We look for the strain along [0001] under uniaxial stress that gives W3Mo5N8 (P3m1) a density of 11.65 g/cm³, within 0.01 g/cm³. Each run is an r2SCAN calculation in VASP. Runs were possible at a fixed set of settings only. These were 0, +0.8, +1.6 and +2.4 %.

The first run is at 0 %. It gives 11.75 g/cm³.

The current value is too high. Here the physics helps, since stretching a crystal usually lowers its density. The next setting is therefore +1.6 %. It gives 11.65 g/cm³. That is within the tolerance, and the search ends.